### A crystal with the wanted formation energy among crystals of space group P-6m2

Here is the search for a formation energy of -0.227 eV/atom, within 0.030 eV/atom, among 12 crystals of space group P-6m2. Each candidate was calculated in turn with PBEsol+D3(BJ)-ATM in the unnamed code.

The table below collects the volume per atom of the candidates from earlier calculations.

```
candidate   volume per atom (Å³)
AlGaIn2Se6                 23.63
GaInSe2                    25.37
GaInTe2                    30.63
ReMo3S8                    16.35
AlGaIn2O6                  11.10
ReMoS4                     16.17
TaMo3S8                    16.84
TiReS4                     16.71
NbMo3S8                    16.78
WMoSe2S2                   17.67
GaInS2                     22.62
AlGaIn2S6                  20.19
```

Among crystals of space group P-6m2, a larger volume per atom has mostly gone with a higher formation energy in earlier results. That steered which candidate I picked next.

First up was AlGaIn2Se6, with a result of -0.440 eV/atom.

To bring the value up, I chose GaInSe2, with a larger volume per atom of 25.37 Å³, and it gave -0.459 eV/atom.

The result for GaInSe2 moved away from the target, against the rule of thumb, so the volume per atom is clearly not all that counts. With the result too low, GaInTe2 came next because of its larger volume per atom (30.63 Å³). It gave -0.224 eV/atom.

This one fits, and the search ended after three runs.